For V2MoO8 (Cmm2), the aim is to find the strain along [010] under uniaxial stress at which the band gap comes to 2.266 eV within 0.006 eV. Calculations with HSE06, carried out in the unnamed plane-wave code, settle the matter. All structures had first been relaxed with r2SCAN, and the present calculations were carried out on these relaxed structures. It should be kept in mind that the available settings are restricted to -2.25, -1.5, -0.75 and 0 %, and no calculation can be performed between or beyond them.

The search opens with a run at 0 %, which gives 2.226 eV. Since the first run used a boundary setting and fell short of the target, there was no choice about the direction in which to proceed. The following run, with −1.5 %, gave 2.303 eV.

The last two runs, joined by a straight line, suggest that the target is reached at about −0.78 %. We therefore take −0.75 %, the nearest setting, and obtain 2.263 eV. This lies within the tolerance, and the search ends here.